### The biaxial strain in its plane that gives BiSbTe2S (single layer) a chosen ionisation energy

At what biaxial strain in its plane does the ionisation energy of BiSbTe2S (single layer) come to 5.074 eV, within a tolerance of 0.009 eV? Calculations with PBE+SOC in VASP 6.6.1 are used to find out. Atomic positions and cells were taken from a prior relaxation with PBE. Calculations for this entry are available only at -1, -0.5, 0, +0.5 and +1 %.

The opening run is made at 0 % and comes out at 5.127 eV. Since the result is too high and one run cannot indicate the direction, +1 % is tried next, with the result 5.218 eV.

Taking a straight line through the previous two runs, the target falls at about -0.58 %, and the closest setting that can be used, -0.5 %, produces 5.075 eV. The value is close enough to the target of 5.074 eV, which ends the search after three runs.

For reference, every run mentioned so far appears below, in the sequence in which it was performed.

<table>
<tr><th>strain (%)</th><th>ionisation energy (eV)</th></tr>
<tr><td>0</td><td>5.127</td></tr>
<tr><td>1</td><td>5.218</td></tr>
<tr><td>-0.5</td><td>5.075</td></tr>
</table>